This section determines the biaxial strain in the (0001) plane at which the mean nearest-neighbour distance of Bi2Te3 (R-3m) reaches 3.1166 Å, within 0.0010 Å. The question is answered by calculations with PBE+D3(BJ) in VASP 6.6.1. Calculations can be performed only at the following settings: -1.5, -0.75, 0, +0.75 and +1.5 %.

The starting point is 0 %, which gives 3.1042 Å. The result so far is too low. The relation that stretching a crystal usually moves its atoms apart determines the side on which the search continues, and the calculation at +1.5 % yields 3.1172 Å. This agrees with the target within the tolerance, so no further calculation is required.